**Locating a target maximum zone-centre phonon frequency without LO shift among crystals that contain copper**

Which of 14 crystals that contain copper reaches a maximum zone-centre phonon frequency without LO shift of 503 cm⁻¹, within 20 cm⁻¹? Each candidate is calculated in turn with PW91 in SIESTA 5.4.2.

Each candidate's mean atomic mass, known beforehand, is given below.

```
candidate           mean atomic mass (u)
Na3CuBr4 (P-43m)                    56.5
CuPd (CsCl type)                    85.0
NiCu3 (Cu3Au type)                  62.3
CoCu (WC type)                      61.2
TiAl2Cu (P4/mmm)                    41.3
AlCu (R-3m)                         45.3
Li2CuO2 (Immm)                      21.9
ZrCu (CsCl type)                    77.4
NaLiCu2Se2 (P4mm)                   52.5
Na3CuCl4 (P-43m)                    34.3
RbLaCuO3 (Imm2)                     56.0
InCuO2 (R-3m)                       52.6
ZnCu (CsCl type)                    64.5
CuCl (wurtzite)                     49.5
```

Among crystals that contain copper, a higher mean atomic mass has mostly come with a lower maximum zone-centre phonon frequency without LO shift in earlier results, which guides the selection. The search starts with CuPd, which gives 207 cm⁻¹. Since the result is too low, RbLaCuO3 is taken next, with its lower mean atomic mass of 56.0 u. It gives 504 cm⁻¹. The result meets the target of 503 cm⁻¹ within the tolerance, so this is the crystal sought.